### Picking out one of the crystals of space group Cm by its band gap

We're looking among 15 crystals of space group Cm for one with a band gap of 3.595 eV, to within 0.100 eV. We work through them one by one, using PBE0 in the unnamed plane-wave code. All structures had already been relaxed with PBE before these calculations.

For guidance, this is the known mean atomic mass of each candidate:

| candidate | mean atomic mass (u) |
|---|---|
| Al3Ga2BN6 | 26.27 |
| MnHgSe2 | 103.37 |
| ScAlIn2N4 | 44.70 |
| Sc2Ga2InN5 | 41.42 |
| Sc2Al3BN6 | 22.14 |
| Sc2AlGaInN5 | 37.15 |
| Zn3Hg2PbSe6 | 106.53 |
| YAlIn2N4 | 50.19 |
| NaLaZr2O6 | 44.03 |
| Zn3Cd2PbSe6 | 91.83 |
| AlIn2BN4 | 40.43 |
| Na4SiGeO6 | 24.06 |
| Y2Al3BN6 | 29.47 |
| MgZnO2 | 30.42 |
| Sc2Al2InN5 | 32.87 |

For crystals of space group Cm, a higher mean atomic mass has mostly gone with a smaller band gap in earlier results, so that's a useful guide here.

Our first calculation is for Zn3Hg2PbSe6, and it gives 2.382 eV.

Too low. Next is Zn3Cd2PbSe6, whose mean atomic mass is lower at 91.83 u, and it gives 2.700 eV.

Fitting a straight line through the last two results, we'd want a mean atomic mass of roughly 50.46 u. YAlIn2N4 comes closest among the rest at 50.19 u. It gives 2.487 eV.

So YAlIn2N4 took us further from the target, even though mean atomic mass said otherwise. Mean atomic mass is only a rough guide, and the search continues. Since the result is below the target, we pick Al3Ga2BN6 with its lower mean atomic mass of 26.27 u. That gives 5.290 eV.

A linear estimate from the last two runs points to a mean atomic mass of around 40.73 u. So next is AlIn2BN4, at 40.43 u, and the result is 2.355 eV.

A straight line through the last two results puts the target at a mean atomic mass of about 34.45 u. The closest remaining candidate is Sc2Al2InN5, at 32.87 u, and it gives 3.595 eV.

So the search stops here: this crystal is the one, found after six runs.